Target: a shear modulus of 49.11 GPa, within 4.00 GPa. The candidates are 10 crystals of space group P4/mmm. Their shear modulus is calculated one by one with SevenNet-0 in SevenNet. The mean nearest-neighbour distance of every candidate is known from earlier calculations. It is listed below.

```
candidate   mean nearest-neighbour distance (Å)
Mg6CdSn                                    3.14
KHf2BiO6                                   2.22
MoTeO6                                     1.91
Cs2CaV4O12                                 1.92
Al2NiRu                                    2.56
GePb3Se4                                   2.98
ScTaCo2                                    2.63
Ag6AuPd                                    2.91
Sc3InN4                                    2.26
Ba2ZrRuO6                                  2.22
```

Earlier results cover crystals of space group P4/mmm. In them, a lower shear modulus usually accompanies a larger mean nearest-neighbour distance. That trend guides which candidate comes next. Sc3InN4 is calculated first. Its shear modulus is 104.80 GPa. This lies above the target. The search moves to a larger mean nearest-neighbour distance. The candidate is Ag6AuPd (2.91 Å), and it gives 17.83 GPa. Linear estimate: the target lies at a mean nearest-neighbour distance of about 2.68 Å. Among those left, ScTaCo2 is closest, with 2.63 Å. It gives 31.62 GPa. That is too low. The next candidate has a smaller mean nearest-neighbour distance. It is Al2NiRu, with a mean nearest-neighbour distance of 2.56 Å. It gives 49.85 GPa. This is the crystal sought. The search is complete.